Crystals of space group Imm2: selection by formation energy

Search across 8 crystals of space group Imm2. Target formation energy: 0.57 eV/atom ± 0.07 eV/atom. Each candidate is run with PBE+D3(BJ) in CP2K. Volume per atom of the candidates, from earlier calculations:

| candidate | volume per atom (Å³) |
|---|---|
| AlB7As8 | 18.6 |
| AlB7P8 | 16.3 |
| AgS2N | 17.5 |
| Na3PN2O6 | 14.2 |
| AgSe2N | 19.5 |
| AlB7N8 | 9.5 |
| Zn3SO2 | 14.3 |
| AlIn4B3Sb4As4 | 24.6 |

Earlier results on crystals of space group Imm2 show a trend: where volume per atom is larger, formation energy is mostly higher. Candidates are chosen with this in mind. Starting point AlB7N8, result -1.00 eV/atom. Result too low. Next candidate AlB7As8, volume per atom 18.6 Å³, larger than before. Result 0.57 eV/atom. Match found after two runs: this is the crystal that was sought.